The minimum direct gap of AlBN2 (Pmc2_1) is to be brought to 4.724 eV, within 0.010 eV, by adjusting the strain along [100] under uniaxial stress. Each setting is calculated with LDA using CP2K 2026.2. Calculations are available only at the following settings: 0, +1, +2 and +3 %.

A first calculation at 0 % gives 4.913 eV.

The search proceeds to +2 % and obtains 4.724 eV. This follows from the first run, made at the edge of the range, having returned too high a value, which left only one side to explore.

The result agrees with the target of 4.724 eV within the tolerance, so the search stops here.